This search looks for the thickness of a film with (001) faces that brings the surface energy of TiCoSi (Pnma) to 2.668 J/m², with a tolerance of 0.008 J/m², using PBE calculations run in VASP 6.6.1. Only the settings 3.4, 6.9, 10.3 and 13.8 Å were available for the runs.

A first calculation at 13.8 Å gives a value of 2.692 J/m². With the first run at the extreme setting and its value too high, there is no room to move outward. The search proceeds with 6.9 Å and obtains 2.670 J/m². This is within the tolerance of the target, so the search ends here.